Among 10 crystals that contain lithium, I looked for one with a density of 4.56 g/cm³ within 0.20 g/cm³, calculating the density with PBEsol in VASP for one candidate at a time. The table below gives the known mean atomic mass of every candidate.

\begin{tabular}{lrr}
\hline
candidate & structure & mean atomic mass (u) \\
\hline
LiYAuP2 & Pmmm & 70.95 \\
SrLi4Se2Cl2 & P4/mmm & 38.25 \\
LiAg5I6 & P31m & 108.97 \\
LiInSe2 & I-42d & 69.93 \\
Li3Pd & I4/mmm & 31.81 \\
Li9PN2 & R-3m & 10.12 \\
Li2AgAu & Heusler & 79.68 \\
LiHgAs & half-Heusler & 94.15 \\
Li2VCoS4 & C2/m & 31.50 \\
Li2FeSe3 & Cmc2\_1 & 51.11 \\
\hline
\end{tabular}

Among crystals that contain lithium, a higher mean atomic mass has in earlier calculations mostly gone together with a higher density, and I relied on this to choose the next candidate.

My first calculation was for LiHgAs, giving 7.61 g/cm³. Since the result is above the target, the next candidate was Li2FeSe3, with a lower mean atomic mass of 51.11 u. This gave 3.98 g/cm³. This is too low, so I turned to a crystal with a higher mean atomic mass: LiInSe2, whose mean atomic mass is 69.93 u. It gave 4.49 g/cm³. The crystal thus meets the criterion, and the search was complete after three runs.